Searching crystals that contain nickel for a wanted bulk modulus

Task: among 12 crystals that contain nickel, find one with a bulk modulus of 197.9 GPa, within 5.0 GPa. Each candidate is calculated separately with PBE in the unnamed plane-wave code.

The table below lists the volume per atom of every candidate, taken from earlier calculations.

```
candidate,structure,volume per atom (Å³)
HfNiO3,R-3,11.52
CaNi3C,Pm-3m,12.38
FeCo2Ni,P4/mmm,11.11
LiNi3C,Pm-3m,10.59
Ni3Ru,R-3m,11.80
Rb3KNiHgO4,Amm2,23.95
ZnNiSe2,R-3m,17.39
NiCu6Pt,Fm-3m,12.37
Ni2RuSi6,Immm,13.94
Ni2SiGe,Pmc2_1,12.97
HfCoNiSi2,I-4m2,13.56
Ni3Pt,Cu3Au type,12.21
```

To pick the next candidate, we use a trend seen in earlier results for crystals that contain nickel: a larger volume per atom mostly comes with a lower bulk modulus.

First, CaNi3C is calculated, giving 145.2 GPa. The result is too low, so the search moves to a smaller volume per atom. For FeCo2Ni, with 11.11 Å³, the value is 197.7 GPa. That is within the tolerance, so this crystal is the answer, found after two runs.